In this example we ask which of 14 crystals that contain tellurium has a longitudinal speed of sound of 3.9 km/s, within 0.1 km/s. The longitudinal speed of sound is calculated for one candidate at a time, using PET-OMat-S in UPET.

For every candidate the mean atomic mass is already known, as listed in the following table.

| candidate | structure | mean atomic mass (u) |
|---|---|---|
| BeCd4Te4Se | R3m | 104.8 |
| CrPtTe2 | P-3m1 | 125.6 |
| Zn2TeSe | I-42d | 84.3 |
| Cd4TeSe2S | P1 | 95.9 |
| Zn3Cd4HgTe8 | C2 | 116.7 |
| AlGaAg2Te4 | Pc | 102.9 |
| Hg5Te2S3 | R3m | 135.4 |
| CuGeTeSe | P4/mmm | 85.7 |
| Sn5Te3Se2 | R-3m | 113.4 |
| CdPb4Te4S | R3m | 148.4 |
| Zn2CdHg3Te3S3 | Cm | 110.3 |
| CrCdTeSe | R3m | 92.7 |
| Y2Ni2SiTe | R3m | 75.1 |
| Sn4TeSe2S5 | Cm | 76.7 |

It helps to know a trend seen in earlier results for crystals that contain tellurium: a higher mean atomic mass usually comes with a lower longitudinal speed of sound. We rely on this trend when picking candidates. For the first run we choose CrCdTeSe, and obtain 3.2 km/s. Because this is too low, the next run is for Y2Ni2SiTe, a crystal with a lower mean atomic mass (75.1 u). It yields 4.9 km/s. From a straight line through the last two results we estimate a mean atomic mass of about 85.5 u. The best match among the remaining crystals is CuGeTeSe (85.7 u), for which we find 3.9 km/s. Since the value lies within the tolerance, this is the crystal we set out to find. In total the search required three runs.